## Searching crystals of space group P-4m2 for a target cohesive energy

Which of 8 crystals of space group P-4m2 has a cohesive energy of 2.81 eV/atom, within 0.05 eV/atom? You calculate the cohesive energy for one candidate at a time with RPA@HF in VASP. You start from structures that were already relaxed with r2SCAN.

Here is the known mean atomic mass of each candidate.

| candidate | mean atomic mass (u) |
|---|---|
| InAlN2 | 42.45 |
| In2AsP | 83.88 |
| GaAgSe2 | 83.88 |
| AlAgSe2 | 73.20 |
| ZnCdO2 | 52.45 |
| CaZnO2 | 34.36 |
| HgZnTe2 | 130.29 |
| MgZnO2 | 30.42 |

Among crystals of space group P-4m2, those with a higher mean atomic mass mostly have a lower cohesive energy in earlier results, and this guides our choice.

You start with InAlN2, which gives 4.30 eV/atom. The result lies above the target. You move to a higher mean atomic mass and pick In2AsP (83.88 u), which yields 2.84 eV/atom. That matches the target of 2.81 eV/atom, and the search ends after two runs.